# Solution: choosing one of the single layers that contain sulfur by its minimum direct gap

I search 12 single layers that contain sulfur for a minimum direct gap of 2.2 eV, allowing 0.1 eV. One candidate at a time, I compute the minimum direct gap with r2SCAN+D3(BJ) in the unnamed plane-wave code.

The table below shows the mean nearest-neighbour distance for every candidate, taken from earlier calculations.

```json
[
  {"candidate": "Zr3Hf2S10", "mean nearest-neighbour distance (Å)": 2.55},
  {"candidate": "SiSeS", "mean nearest-neighbour distance (Å)": 2.37},
  {"candidate": "WMoSe3S", "mean nearest-neighbour distance (Å)": 2.47},
  {"candidate": "MoTeS", "mean nearest-neighbour distance (Å)": 2.52},
  {"candidate": "Sn3Se5S", "mean nearest-neighbour distance (Å)": 2.66},
  {"candidate": "Hf2SeS3", "mean nearest-neighbour distance (Å)": 2.56},
  {"candidate": "ZrHfSn2S8", "mean nearest-neighbour distance (Å)": 2.54},
  {"candidate": "WS2", "mean nearest-neighbour distance (Å)": 2.41},
  {"candidate": "GeSn2Se5S", "mean nearest-neighbour distance (Å)": 2.58},
  {"candidate": "LuBiS2O", "mean nearest-neighbour distance (Å)": 2.44},
  {"candidate": "Sn3Se4S2", "mean nearest-neighbour distance (Å)": 2.63},
  {"candidate": "GaS", "mean nearest-neighbour distance (Å)": 2.33}
]
```

I choose using a trend from earlier results for single layers that contain sulfur: where the mean nearest-neighbour distance is larger, the minimum direct gap is mostly smaller.

My first choice is MoTeS, which gives 1.5 eV. Since that falls short, I pick SiSeS, with the smaller mean nearest-neighbour distance of 2.37 Å. Its result is 1.8 eV. The value is too low, so the next candidate is GaS, with a smaller mean nearest-neighbour distance of 2.33 Å. It yields 3.3 eV. Answer: no match found. Going by the results so far and the rule I followed, the mean nearest-neighbour distance of the wanted crystal should lie between 2.33 Å and 2.37 Å. No untried candidate falls in this interval. The nearest value came from SiSeS, with 1.8 eV.